Among 9 crystals of space group C2 that contain oxygen, the task is to find a crystal whose maximum zone-centre phonon frequency without LO shift is 787 cm⁻¹ to within 20 cm⁻¹. The maximum zone-centre phonon frequency without LO shift is calculated with SevenNet-l3i5+D3(BJ), in SevenNet, candidate by candidate. Below is the volume per atom of each candidate, taken from earlier calculations.

| candidate | volume per atom (Å³) |
|---|---|
| YScTa2O8 | 11.74 |
| LuYTa2O8 | 12.08 |
| SnC3O8 | 9.70 |
| GeC3O8 | 9.15 |
| TiC3O8 | 9.11 |
| Si3CO8 | 11.67 |
| Zr6TiGeO16 | 11.22 |
| Si2GePbO8 | 14.88 |
| Li2TaNbO6 | 11.90 |

For crystals of space group C2 that contain oxygen, earlier data link a larger volume per atom to a lower maximum zone-centre phonon frequency without LO shift in most cases, and this steers the selection.

Candidate one is TiC3O8: 1175 cm⁻¹.

Above target. Next is LuYTa2O8, whose volume per atom is larger, at 12.08 Å³. It returns 804 cm⁻¹.

The result is close enough to the target, and the search among crystals stops here.